The question here is at which biaxial strain in the (0001) plane the minimum direct gap of WS2 (P6_3/mmc) reaches 1.835 eV, within 0.020 eV. It is answered with PBE+D3(BJ) calculations in VASP. Calculations for this entry are available only at 0, +1.2, +2.4 and +3.6 %.

A first calculation at +3.6 % returns 1.410 eV. The opening run sat at the end of the available range and fell short of the target. Only one direction is left to try, so +2.4 % follows, with a result of 1.534 eV. A linear estimate from the last two results puts the target near −0.5 %, so the next run is at 0 %, the closest setting available, and gives 1.835 eV. With this the result falls inside the tolerance, so no further runs are needed.